# Adjusting pressure to reach a chosen change in volume per atom in HfNbO4 (P-4m2)

I wanted to find the pressure at which the change in volume per atom of HfNbO4 (P-4m2) reaches −2.34 %, within 0.30 %, using PBEsol calculations in Quantum ESPRESSO. The available settings are limited to 5, 10, 15 and 20 GPa, and I have no runs at any other value.

At 10 GPa, the first result was −4.27 %.

With the value too low and only one run done, I chose 20 GPa as a probe. It gave −7.82 %.

A straight line through the last two runs reaches the target at about 4.6 GPa. The nearest available setting is 5 GPa, which gave −2.28 %.

The result lies within the tolerance of the target, so no further runs are needed.